Matching the strain normal to the plane of K2SnBr6 (Fm-3m) to a target by changing the biaxial strain in the (001) plane

The aim is to find the biaxial strain in the (001) plane at which K2SnBr6 (Fm-3m) has a strain normal to the plane of 1.6 %, to within 0.2 %. Calculations use r2SCAN in VASP 6.6.1. Calculations can be done at -1.6, -0.8, +0.8 and +1.6 % only.

At +1.6 %, the first run gives −1.8 %.

So far the value is too low. We know that a crystal that is stretched in a plane usually gets thinner across it. The search therefore moves to −0.8 % and obtains 0.9 %.

A linear estimate from the last two runs puts the target near −1.42 %. We run at −1.6 %, the closest setting, and get 1.7 %.

The result meets the target of 1.6 % within the tolerance. The search ends after three runs.